For MgCN2 (R-3m), the pressure is adjusted until the calculated lattice parameter a lies within 0.008 Å of 3.123 Å. All runs use PBEsol in VASP. Calculations are available only at the following settings: 0, 4, 8, 12 and 16 GPa.

Starting at 0 GPa, the result is 3.255 Å. Present result: too high. Relevant relation: pressure usually shortens the lattice parameters. Next setting: 4 GPa. Result at 4 GPa: 3.198 Å.

A straight line through the two most recent runs puts the target at roughly 9.3 GPa. The next run uses 8 GPa, the closest possible setting, and yields 3.150 Å. A straight line through the last two runs reaches the target at about 10.2 GPa. The nearest available setting is 12 GPa, which gives 3.108 Å. None of the available settings gives a result within the tolerance of the target value. The results for 8 GPa and 12 GPa, which are neighbours, enclose 3.123 Å. The closer one belongs to 12 GPa and amounts to 3.108 Å. Linear interpolation places the target at about 10.6 GPa.